We look for the strain along [001] under uniaxial stress that brings the band gap of W3MoO12 (P4) to 0.63 eV, to within 0.01 eV, with PBEsol calculations run in VASP 6.6.1. You can run the calculation at -2, -1, 0, +1 and +2 %, but at no other setting.

At 0 %, the first result is 0.66 eV.

Too high. With a single point the direction is unknown, so we try -2 %, which gives 0.59 eV.

From a straight line through the last two points, the target lies at about -0.9 %. At -1 %, the nearest available setting, the run gives 0.63 eV.

The result is close enough to 0.63 eV, and the search ends here.